**Matching a set defect formation energy across point defects in crystals that contain nickel**

Among 10 point defects in crystals that contain nickel, one with a defect formation energy of 1.11 eV is sought. The tolerance is 0.20 eV. Calculations run one by one with the unnamed code and r2SCAN+rVV10.

The table below lists one value per candidate. That value is the outward shift of the neighbours, taken from earlier calculations.

```
candidate  crystal structure                                                                   defect  mean outward shift of neighbours (Å)
SrNi2Ge             P6_3/mmc                                      Ni-on-Ge antisite, cell of 32 atoms                                -0.019
Al2NiRu              Heusler                                             Ru vacancy, cell of 31 atoms                                -0.068
NiRuSiGe                P2_1                                      Si-on-Ru antisite, cell of 32 atoms                                 0.002
ThNi2            cubic Laves                                             Th vacancy, cell of 23 atoms                                -0.087
Al3NiPt                   Cm  Pt vacancy, −0.5% biaxial strain in the (11-20) plane, cell of 29 atoms                                -0.038
Zr3Ni3Sb4              I-43d                                             Ni vacancy, cell of 39 atoms                                -0.055
SrGa2NiPt             P4/nmm                        Ni-on-Ga antisite (4-fold site), cell of 30 atoms                                 0.006
MnNiHO3               Cmc2_1                                             Mn vacancy, cell of 23 atoms                                 0.127
NiPtSi2               Pmc2_1                                             Ni vacancy, cell of 31 atoms                                -0.065
Al5NiCu                  R3m                                      Ni-on-Cu antisite, cell of 28 atoms                                -0.022
```

Among point defects in crystals that contain nickel, a larger outward shift of the neighbours mostly goes with a higher defect formation energy. This rule comes from earlier results. It is used to pick the next candidate.

The calculation for the Ni vacancy in NiPtSi2 comes first. Its defect formation energy is 1.91 eV. The value is too high. The search moves to a smaller outward shift of the neighbours. For the Th vacancy in ThNi2, with -0.087 Å, the result is -1.21 eV. The last two results, joined by a straight line, suggest an outward shift of the neighbours of about -0.071 Å. Among those left, the Ru vacancy in Al2NiRu (-0.068 Å) is closest, and it gives 0.92 eV. This crystal is the one that was looked for.